For Pt (fcc), we want to find the biaxial strain in the (001) plane at which the strain normal to the plane comes to −5.090 %, within 0.500 %. We answer this with calculations using EAM in LAMMPS. To answer this, we work with a short list of settings: -3, -1.5, +1.5 and +3 %. No other settings can be used for the runs.

We begin at −3 %. This first run gives 5.418 %. Let us use what we know from physics. The current value is too high, and a crystal that is stretched in a plane usually gets thinner across it. That points us toward +1.5 %, and the calculation gives −2.703 %. The last two runs define a straight line, and that line reaches the target near +2.8 %. The closest setting on offer is +3 %. It gives −5.400 %. That result lies within the tolerance, and we can stop here. The search took three runs.